For CdSe (zinc blende), we search for the isotropic strain that yields a volume per atom of 32.15 Å³ within 0.20 Å³, running PBEsol calculations in the unnamed code. Only the settings -1.98, -0.3, 0, +1.21, +4.09 and +4.66 % enter the calculations, so the answer must come from among them.

The first run, at 0 %, gives 28.12 Å³.

The value so far is too low. Since a stretched lattice has more volume per atom, the search moves to +4.09 %, which gives 31.72 Å³.

Drawing a straight line through the two latest results puts the target near +4.58 %. At +4.66 %, the closest setting on offer, the result is 32.24 Å³.

The value now falls within the tolerance, which ends the search after three runs.

All of these runs appear in the following table, in the order in which they were carried out.

\begin{tabular}{lr}
\hline
strain (\%) & volume per atom (Å³) \\
\hline
0 & 28.12 \\
4.09 & 31.72 \\
4.66 & 32.24 \\
\hline
\end{tabular}